In this exercise, we search 10 crystals that contain zinc for one with a maximum zone-centre phonon frequency without LO shift of 260 cm⁻¹, to within 20 cm⁻¹. Each candidate is calculated separately with MACE-MPA-0 in MACE.

The table below lists the volume per atom for each candidate, taken from earlier calculations.

```
candidate,structure,volume per atom (Å³)
MgZn2CdO4,R3m,13.416
CaZn5CdPd5,P3m1,18.023
ZnIn2GeO6,I4/m,11.462
Zn2Co6SeC,P4/mmm,13.150
ZnCdHgS3,P3m1,24.471
MgZn2GeO4,Ima2,14.054
MgTaZnRe,F-43m,15.818
CaZnPt3O8,R3m,12.857
Zn3HgSeS3,P3m1,22.671
MnZn2CdO4,Pm,13.907
```

To choose the next candidate, we use a trend seen in earlier results for crystals that contain zinc: those with a larger volume per atom mostly have a lower maximum zone-centre phonon frequency without LO shift.

We start with MnZn2CdO4. Its maximum zone-centre phonon frequency without LO shift is 488 cm⁻¹.

Since we are above the target, we move to a larger volume per atom and try MgTaZnRe, with a volume per atom of 15.818 Å³. This gives 305 cm⁻¹.

Too high. Next is CaZn5CdPd5, whose volume per atom is larger, at 18.023 Å³. Its result is 249 cm⁻¹.

At 249 cm⁻¹, the result for CaZn5CdPd5 meets the target of 260 cm⁻¹. In total, three runs were made.